The target is a density of 6.30 g/cm³ for ZrTiN2 (P4/mmm), to within 0.01 g/cm³. The setting varied is biaxial strain in the (100) plane, and each run uses PBEsol in Quantum ESPRESSO 7.5. Calculations are available only at the following settings: 0, +0.75, +1.5 and +2.25 %.

A first calculation at 0 % returns 6.49 g/cm³.

It is known that stretching a crystal usually lowers its density. With the current value too high, the next run uses +0.75 % and yields 6.43 g/cm³.

A straight line through the last two runs reaches the target at about +2.37 %. The nearest available setting is +2.25 %, which gives 6.30 g/cm³.

That result meets the target of 6.30 g/cm³ within the tolerance, so no further runs are needed.